## Selection from films with (110) faces that contain oxygen by ionisation energy

The search covers 12 films with (110) faces that contain oxygen, with a target ionisation energy of 7.7 eV and a tolerance of 0.2 eV. The ionisation energy of one candidate at a time is calculated with r2SCAN in the unnamed plane-wave code.

Previously calculated values of band gap are as follows.

| candidate | crystal structure | film | band gap (eV) |
|---|---|---|---|
| ZnCdO2(110) | P4/mmm | 4.6 Å | 0.428 |
| MgSiO3(110) | Cmcm | 5.2 Å | 4.331 |
| SiO2(110) | rutile | 15.0 Å | 4.779 |
| ThSiO4(110) | I4_1/amd | 12.6 Å | 4.792 |
| MgVO3(110) | Cmcm | 18.6 Å | 1.362 |
| PaYO4(110) | I4_1/amd | 5.7 Å | 3.309 |
| K2O(110) | antifluorite | 6.7 Å | 1.309 |
| MgZn2O3(110) | Cmc2_1 | 9.7 Å | 2.367 |
| YPO4(110) | I4_1/amd | 7.3 Å | 5.307 |
| CaZn2CdO4(110) | – | 9 Å, Ca at the surface | 0.811 |
| ZnMoO4(110) | P2/c | 7.2 Å | 2.768 |
| Li2SiO3(110) | Cmc2_1 | 13.7 Å | 5.110 |

Among films with (110) faces that contain oxygen, those with a larger band gap have mostly had a higher ionisation energy in earlier results, and the search uses this as a guide. The calculation for CaZn2CdO4(110), chosen first, gives an ionisation energy of 4.0 eV. The value lies below the target, so MgSiO3(110), whose band gap is larger at 4.331 eV, is calculated next. It gives 7.1 eV. A linear estimate based on the last two results points to a band gap of about 5.012 eV, and Li2SiO3(110), the nearest remaining candidate at 5.110 eV, yields 7.1 eV. Since the value falls short of the target, a crystal with a larger band gap is chosen next. This is YPO4(110), at 5.307 eV, which gives 7.6 eV. The search ends here, since this crystal meets the target within the tolerance.